The aim here is to find the biaxial strain in the (100) plane for which NiRuSiSn (Pmn2_1) has a volume per atom of 15.63 Å³, within 0.02 Å³, using PET-MAD-S 1.6 calculations in UPET. Runs are limited to 0, +0.8, +1.6 and +2.4 %, and no intermediate settings are available.

At 0 %, the starting point, the result is 15.50 Å³. Physically, stretching a crystal usually gives it more volume. As the value so far is too low, the next run was made with +0.8 %, which yields 15.64 Å³. The result is within the tolerance of the target value, so no further runs are needed. Interpolated between the calculated points, 15.63 Å³ is reached at about +0.743 %.